Which of 10 crystals with the spinel structure has a lattice parameter a of 11.13 Å, within 0.10 Å? We calculate the lattice parameter a for one candidate at a time with SevenNet-l3i5 in SevenNet.

The mean atomic mass of every candidate is known in advance. It is listed below.

```
candidate,mean atomic mass (u)
MgCr2Se4,63
Sc2MnSe4,66
Mg2SiO4,20
Cr2CuSe4,69
AlFe2O4,29
Ga2CuO4,38
Mg2GeO4,26
Mn2NiS4,42
Ga2CdSe4,81
MgAl2Se4,56
```

For crystals with the spinel structure, earlier results show that a higher mean atomic mass mostly goes with a larger lattice parameter a. This guides the choice. Mn2NiS4 is tried first. Its lattice parameter a is 9.66 Å. Since the value is too low, the next candidate has a higher mean atomic mass. That is Sc2MnSe4, with 66 u. Its result is 11.15 Å. So this crystal is the one. The search took two runs.